## Tuning AlCl3 (C2/m) to a chosen minimum direct gap by varying the pressure

The question here is at which pressure the minimum direct gap of AlCl3 (C2/m) reaches 5.066 eV, within 0.010 eV. We answer it with LDA calculations in GPAW 26.7.0. We took structures that had already been relaxed with PBE+D3(BJ). Runs can be done at 0, 1, 2 and 4 GPa, but not at any setting in between or beyond.

At 0 GPa, the first result is 5.155 eV.
The first run used the setting at one end of the range, and its value came out too high. That leaves only settings on one side, so the next run uses 1 GPa. It gives 5.070 eV.
That falls close enough to 5.066 eV, and the search is done.